### The maximum zone-centre phonon frequency without LO shift of crystals of three elements: looking for a match

Among 13 crystals of three elements, we are looking for one whose maximum zone-centre phonon frequency without LO shift is 778.1 cm⁻¹, to within 30.0 cm⁻¹. Each candidate is calculated in turn with PET-OMAD-S in UPET 0.3.1.

The table below gives the bulk modulus for each candidate, taken from earlier calculations.

```
candidate              bulk modulus (GPa)
Co3PdSi4 (R3)                      214.32
Si3GeC2 (C222_1)                   148.22
Cs5NaSe3 (P-62m)                    10.85
WMoO5 (Amm2)                       227.74
LiMg2Pt (P6_3/mmc)                  64.05
ZrCoBi (half-Heusler)              122.67
Y3Mg2Al (P-3m1)                     46.74
PdAsSe (P2_13)                     102.98
BaTiO3 (R3m)                       114.45
TiAlGa (I4_1md)                    101.17
InB2N3 (P3m1)                      223.85
ReW2O9 (P-3m1)                     237.45
BiVO4 (I4_1/a)                     130.88
```

Earlier results show that, for crystals of three elements, the maximum zone-centre phonon frequency without LO shift is mostly higher where the bulk modulus is higher. This is the rule we use to pick candidates.

First up is ReW2O9. Its maximum zone-centre phonon frequency without LO shift is 1003.0 cm⁻¹. Too high. The next candidate should have a lower bulk modulus, so we pick Co3PdSi4, with 214.32 GPa, and get 411.6 cm⁻¹. Drawing a straight line through the last two results, we expect the target near a bulk modulus of 228.65 GPa. The closest remaining candidate is WMoO5, at 227.74 GPa, which gives 774.7 cm⁻¹. This is the crystal that meets the target, found after three runs.